Using PBE in GPAW, we go through 12 films with (111) faces one at a time, looking for a surface energy of 0.93 J/m² within 0.08 J/m². Here is the mean nearest-neighbour distance for each candidate, taken from earlier calculations.

| candidate | crystal structure | film | mean nearest-neighbour distance (Å) |
|---|---|---|---|
| MnNi3(111) | Cu3Au type | 6.2 Å | 2.49 |
| TaCo3(111) | Cu3Au type | 8.4 Å | 2.51 |
| Al(111) | fcc | 16.3 Å | 2.86 |
| Co(111) | fcc | 12.2 Å | 2.45 |
| PtSn2(111) | fluorite | 7.6 Å | 2.80 |
| Be2B(111) | antifluorite | 10.6 Å | 1.95 |
| Cs2PbCl6(111) | Fm-3m | 12.5 Å | 2.83 |
| Cs2SnI6(111) | Fm-3m | 13.9 Å | 3.18 |
| K2Te(111) | antifluorite | 19.0 Å | 3.54 |
| LuGa3(111) | Cu3Au type | 4.9 Å | 2.72 |
| Ag(111) | fcc | 4.8 Å | 2.93 |
| PdSe2(111) | Pa-3 | 10.9 Å | 2.53 |

The choice is guided by earlier results for films with (111) faces, in which those with a larger mean nearest-neighbour distance mostly have a lower surface energy.

Our first calculation, for PtSn2(111), gives 0.48 J/m².

That is too low, so next we take a crystal with a smaller mean nearest-neighbour distance: TaCo3(111), whose mean nearest-neighbour distance is 2.51 Å. It gives 2.76 J/m².

A linear estimate from the last two results points to a mean nearest-neighbour distance of roughly 2.74 Å. The closest remaining candidate is LuGa3(111), at 2.72 Å, which gives 0.95 J/m².

That is within the tolerance, so the search is over.